Our question concerns GeO2 (rutile): what strain along [110] under uniaxial stress brings its volume per atom to 9.33 Å³, give or take 0.01 Å³? To find out, we run PBEsol calculations in the unnamed code. For this task, the runs have been set up at -2, -1, 0, +1 and +2 % and at no other settings.

The first calculation, at +1 %, yields 9.50 Å³. Our current result is too high, and we know that stretching a crystal usually gives it more volume. This tells us which side of the range to search, and the next run, with −1 %, gives 9.35 Å³. Since the last step helped but fell short, we take a further step to −2 %. The result is 9.28 Å³. Although the target of 9.33 Å³ lies between the results for −2 % and −1 %, which are neighbours among the available settings, neither result is close enough to count. The best we can report is −1 %, giving 9.35 Å³. Interpolating linearly between the two results suggests that the target would be reached at about −1.3 %.